Which of 12 crystals of three elements has a transverse speed of sound of 2.86 km/s, within 0.07 km/s? To find out, we calculate the transverse speed of sound with PET-OMat-S in UPET, one candidate at a time.

The following table gives, for each candidate, the mean nearest-neighbour distance found in earlier calculations.

```
candidate  structure  mean nearest-neighbour distance (Å)
MnMoH           P3m1                                 1.93
Ti2AgPt       P4/mmm                                 2.79
TiTa7C8         Pmmm                                 2.22
HfNbGe2         R-3m                                 2.66
MnFeSe2        P-3m1                                 2.50
Fe3Ni4Pt        Pmmm                                 2.52
CaLiGa         P-6m2                                 2.94
GaCuS2         I-42d                                 2.31
CoNi2B3         Cmcm                                 1.95
Al5Au4Sn3      P-42m                                 2.68
Sn3Se2S         Immm                                 2.97
Ga2CS           P3m1                                 2.09
```

For crystals of three elements, earlier results show that the mean nearest-neighbour distance and the transverse speed of sound mostly move in opposite directions, so that a larger mean nearest-neighbour distance goes with a lower transverse speed of sound. We used this trend to pick the next candidate.

1. First we calculate Sn3Se2S, which gives 2.01 km/s.
2. The result is below the target. Following the rule of thumb, we turn to a smaller mean nearest-neighbour distance and try Fe3Ni4Pt (2.52 Å), which gives 2.80 km/s.

This crystal is therefore the one we set out to find, with 2.86 km/s as the target, and no further candidates needed checking.